The task is to find the strain along the line at right angles to a shortest lattice vector under uniaxial stress at which WMoS4 (single layer) has a minimum direct gap of 1.683 eV, to within 0.010 eV. Each run uses PBE in CP2K. Runs can only be done at 0, +1.5, +3 and +4.5 %. Nothing in between is available.

The search begins at 0 %, with a result of 1.751 eV. With the first run at an extreme setting giving too high a value, there was only one way to go, and +1.5 % was run next, giving 1.688 eV. This meets the tolerance, which ends the search after two runs.